At which biaxial strain in the (10-10) plane does the minimum direct gap of AlInO3 (R32) reach 4.358 eV, give or take 0.007 eV? Calculations with HSE06@PBE in GPAW can answer that. Before these calculations, the structures had been relaxed with PBE. The choice is limited to the settings that can actually be calculated, namely -3.6, -2.4, -1.2 and 0 %.

The search opens at 0 %, with a result of 4.237 eV. The opening run sat at one end of the range of settings, and its value was too low. With only one direction left to explore, we move to −1.2 %, which produces 4.310 eV.

The last two runs, joined by a straight line, reach the target at roughly −2.0 %. So the next run is at −2.4 %, the nearest setting available, giving 4.356 eV. That is close enough, and the search ends.